Which of 11 films with (11-20) faces has an ionisation energy of 6.197 eV, within 0.050 eV, is determined by calculating the ionisation energy for one candidate at a time with r2SCAN in GPAW 26.7.0. The geometries used here were obtained from an earlier relaxation with PBE. Listed below is the band gap of every candidate, as known from earlier calculations.

```
candidate         crystal structure             film  band gap (eV)
GaIn2As2P(11-20)               P3m1            6.3 Å          0.817
Si2Sn(11-20)                  P-3m1  4.1 Å, H-capped          2.225
In2SbAs(11-20)                 P3m1            9.1 Å          1.145
ScCuS2(11-20)                  P3m1            5.6 Å          1.181
GeTe(11-20)                     R3m           12.7 Å          0.825
ZnHgTeSe(11-20)                 R3m            6.6 Å          1.466
LiAlO2(11-20)                  R-3m            8.5 Å          4.195
Mg3TeSeS(11-20)                P3m1            8.6 Å          2.878
Ge(11-20)                       R-3  7.5 Å, H-capped          1.240
LiGaS2(11-20)                   R3m            9.0 Å          2.236
AlN(11-20)                 wurtzite            9.4 Å          3.534
```

Earlier results for films with (11-20) faces show that those with a larger band gap mostly have a higher ionisation energy. For films with (11-20) faces, this is used to guide the choice.

Calculation of the first candidate, AlN(11-20), yields 6.067 eV. As the last value lies below the target, LiAlO2(11-20), with a larger band gap of 4.195 eV, follows. It yields 6.147 eV. This is the crystal that was looked for. The search is concluded after two runs.